At which share of Zn replaced by Al does ZnRh (CsCl type) reach a density of 10.04 g/cm³, within 0.10 g/cm³? PBEsol calculations in VASP answer this. The calculations can be run at 0, 25, 50, 75 and 100 % and at no other setting.

A first run at 50 % yields 9.44 g/cm³.

This is too low. To find the direction, a second run at 75 % gives 8.84 g/cm³.

A linear estimate puts the target at about 25 %, so 25 % is next and gives 10.03 g/cm³.

The target of 10.04 g/cm³ is met within the tolerance, and the search stops here.